We look for the pressure that brings the density of SrSe (rock salt) to 4.673 g/cm³, within 0.030 g/cm³, calculating each setting with r2SCAN in VASP. Only the settings 0, 2, 4 and 8 GPa are available, so the search is limited to these values.

First setting: 0 GPa. Result: 4.473 g/cm³.

The current value is too low. From physics, pressure raises the density. That points us to 2 GPa, and the run gives 4.659 g/cm³.

The result matches the target within the tolerance, so we stop here.